## Reaching a target band gap in SiO2 (rutile) by adjusting the strain along [110] under uniaxial stress

We seek the strain along [110] under uniaxial stress at which SiO2 (rutile) has a band gap of 6.49 eV, to within 0.02 eV. The answer comes from r2SCAN+D3(BJ)-ATM calculations run in the unnamed code. The accessible settings are limited to -1.2, 0, +1.2 and +2.4 %.

The first setting tried is 0 %. It gives 6.60 eV. The target lies below this value. A second run at -1.2 % is needed to see which way the value moves. It returns 6.70 eV. The last two runs define a straight line that meets the target at roughly +1.3 %. The setting +1.2 % lies closest to this. It gives 6.48 eV. The target of 6.49 eV is thus met within the tolerance. The search ends after three runs.